# Finding a crystal with the wanted maximum zone-centre phonon frequency without LO shift among crystals of space group Pmmm that contain gold

To find which of 10 crystals of space group Pmmm that contain gold had a maximum zone-centre phonon frequency without LO shift of 285.07 cm⁻¹ (tolerance 5.00 cm⁻¹), I calculated the maximum zone-centre phonon frequency without LO shift candidate by candidate using UPET 0.3.1 with PET-OMat-S. The table below gives the known mean atomic mass of each candidate.

| candidate | mean atomic mass (u) |
|---|---|
| Al3GaAu2 | 90.8 |
| Fe2Co3Au3 | 109.9 |
| Ni3Au | 93.3 |
| InNiAu2 | 141.9 |
| Ni2AuIr | 126.6 |
| CuAgAuSn | 121.8 |
| Fe2CoAu | 91.9 |
| MnAlNiAu | 84.4 |
| CuAuPd4Sn2 | 115.5 |
| AlAuPbAs2 | 116.2 |

I relied on a trend seen in earlier results for crystals of space group Pmmm that contain gold: a higher mean atomic mass mostly came with a lower maximum zone-centre phonon frequency without LO shift.

The search began with InNiAu2, for which I got 162.93 cm⁻¹.

The result fell short, so the next pick was Fe2CoAu, which has a lower mean atomic mass (91.9 u). That gave 250.79 cm⁻¹.

The result was below the target, so the next candidate needed a lower mean atomic mass. I chose MnAlNiAu (84.4 u), which gave 308.14 cm⁻¹.

From a linear estimate based on the last two results, the target corresponded to a mean atomic mass of roughly 87.4 u. The closest remaining candidate was Al3GaAu2, at 90.8 u, which gave 282.32 cm⁻¹.

Al3GaAu2 met the target with 282.32 cm⁻¹, after four runs.